At which thickness of a film with (100) faces does the density of states near the Fermi level of VO2 (rutile) reach 0.650 states/eV per atom, within 0.001 states/eV per atom? This is answered by calculations with LDA in VASP. The admissible settings are 4.5, 6.8, 9.1 and 11.3 Å, and no values between them are computed.

At 6.8 Å, the starting point, the result is 0.851 states/eV per atom. The target is lower than this. A second run, at 11.3 Å, is needed to see in which direction to proceed, and it gives 0.649 states/eV per atom. The target is reached within the tolerance after two runs, and the search ends here.